# Pressure as a means to set the lattice parameter c of H2C11OF4 (P-1)

Using Quantum ESPRESSO 7.5 with rVV10, we search for the pressure that brings the lattice parameter c of H2C11OF4 (P-1) to 14.54 Å within 0.03 Å. Calculations are available only at 0, 2, 4 and 6 GPa.

At 4 GPa, the result is 14.18 Å. Because pressure usually shortens the lattice parameters, a value that is too low points to 2 GPa. It gives 14.33 Å. The last two results, joined by a straight line, meet the target near -0.8 GPa. At 0 GPa, the closest available setting, the value is 14.56 Å. This meets the target of 14.54 Å within tolerance, ending the search after three runs.

Runs are summarized below in the sequence in which they were carried out.

```
pressure (GPa)  c (Å)
4               14.18
2               14.33
0               14.56
```